For GaInCdO4 (Imma), the biaxial strain in the (100) plane is sought at which its mean nearest-neighbour distance comes to 2.0712 Å, within 0.0008 Å, by means of SevenNet-0 calculations performed with SevenNet. Calculations are available only at -2.25, -1.5, -0.75 and 0 %, so the answer can be given only in terms of these settings.

The first run, at 0 %, gives 2.0880 Å. The value obtained so far is too high, and since stretching a crystal usually moves its atoms apart, the next run was placed at -1.5 %, which gave 2.0767 Å. From a straight line through the last two results, the target should be reached at about -2.23 %, and the run at the nearest available setting, -2.25 %, yields 2.0717 Å. With this value inside the tolerance, the search is complete, having taken three runs in total.